Our aim is to tune the strain along [100] under uniaxial stress until the density of ZrGeO4 (Cmmm) equals 5.60 g/cm³ within 0.01 g/cm³, with every step computed using PBEsol in VASP 6.6.1. The settings available for the runs are limited to 0, +1, +2 and +3 %.

The search opens with a run at +3 %, and the result is 5.56 g/cm³.

The result up to this point is too low. It is known that stretching a crystal usually lowers its density, so the setting has to be shifted accordingly, and with +1 % the calculation gives 5.63 g/cm³.

Drawing a straight line through the two latest results, we expect the target near +1.9 %. We therefore run at +2 %, the closest setting available, and obtain 5.60 g/cm³.

Since this is within the tolerance, no further runs are needed, and the search ends after three runs.

For reference, every run discussed so far is collected in the following table, in the order in which it was carried out.

| strain (%) | density (g/cm³) |
|---|---|
| 3 | 5.56 |
| 1 | 5.63 |
| 2 | 5.60 |